The question addressed here is which pressure brings the lattice parameter a of ZrHfW2Mo2 (Imm2) to 5.256 Å, to within 0.004 Å, and it is answered by a series of PET-OMAD-S calculations with UPET. Only the settings 0, 3, 6 and 9 GPa are admissible in the runs, which means that the search proceeds over these values alone.

We begin at 0 GPa, where the calculation yields 5.309 Å.

As the current result is too high and pressure usually shortens the lattice parameters, the search continues on the side this indicates, with 3 GPa. That run gives 5.281 Å.

Drawing a straight line through the two most recent results, we estimate that the target is reached near 5.7 GPa. We therefore run at 6 GPa, the closest available setting, and obtain 5.254 Å.

That is close enough to the target, so the search stops at this point, having taken three runs.

The following table gives every run of the procedure in the sequence in which it was performed.

| pressure (GPa) | a (Å) |
|---|---|
| 0 | 5.309 |
| 3 | 5.281 |
| 6 | 5.254 |